# Matching a desired effective electron mass across crystals that contain sulfur

We sought which of 9 crystals that contain sulfur has an effective electron mass of 0.506 mₑ, within 0.020 mₑ, calculating the effective electron mass one candidate at a time with PBE in SIESTA. From earlier calculations, the minimum direct gap is available for all candidates. These values are listed below.

```
candidate         minimum direct gap (eV)
Na2Bi2SO3 (Imm2)                    1.628
LuAl2GaS6 (R3)                      1.791
Na2TaNbS6 (R3)                      0.995
Cd2Pb8Te5S5 (Cm)                    1.011
SrAgAsS3 (Cc)                       2.141
ZrSO5 (Pnma)                        3.605
LaCuS2 (P2_1/c)                     1.324
NaNbSO2 (P4/mmm)                    0.859
Hf2S3O (P2_1)                       1.555
```

In earlier results for crystals that contain sulfur, crystals with a larger minimum direct gap mostly had a larger effective electron mass as well, which guides the selection here.

For the first candidate, ZrSO5, the calculation gives 0.999 mₑ. As the result is too high, SrAgAsS3 was taken next because of its smaller minimum direct gap, 2.141 eV, and it gives 0.689 mₑ. On a linear estimate from the two most recent results, the target corresponds to a minimum direct gap near 1.277 eV. The closest remaining candidate is LaCuS2, at 1.324 eV. Its result is 0.498 mₑ. As this value agrees with 0.506 mₑ within the tolerance, this is the crystal sought, and the search ends here.